Effective hole mass of crystals of three elements: search for a target value

Among 16 crystals of three elements, one with an effective hole mass of 0.614 mₑ (tolerance 0.100 mₑ) is sought. Each candidate is calculated in turn at the WC level in GPAW 26.7.0. Values of minimum direct gap for each candidate, from earlier calculations, are listed below.

```
candidate                 minimum direct gap (eV)
Ga3As2P (P3m1)                               0.66
K3BrO (Pm-3m)                                0.99
AlPO4 (I-4)                                  5.83
HfSiO4 (Cmmm)                                1.75
NbRhPb (half-Heusler)                        1.01
YGaO3 (cubic perovskite)                     3.37
Cd2HgF6 (P-3m1)                              1.95
LaScO3 (P3m1)                                3.76
ZrCoAs (half-Heusler)                        1.96
SiGeO4 (P6_3)                                4.28
YTaO4 (Cmmm)                                 2.70
ScPdP (half-Heusler)                         1.12
GaInO3 (P6_3/mmc)                            1.59
Mg3AsP (Pmm2)                                1.18
ZrSiC2 (R3m)                                 0.98
ZnSiP2 (I-42d)                               1.17
```

Earlier results show that effective hole masses of crystals of three elements mostly rise with their minimum direct gaps. The choice of candidates follows this.

First run: ZnSiP2, with an effective hole mass of 0.262 mₑ. The result falls short of the target. The next candidate has a larger minimum direct gap: GaInO3 (1.59 eV), which gives 1.535 mₑ. Fitting a straight line to the last two points, the target corresponds to a minimum direct gap near 1.29 eV. Mg3AsP, at 1.18 eV, is the nearest candidate left and yields 0.552 mₑ. The result matches the target, which identifies this crystal as the one sought and ends the search.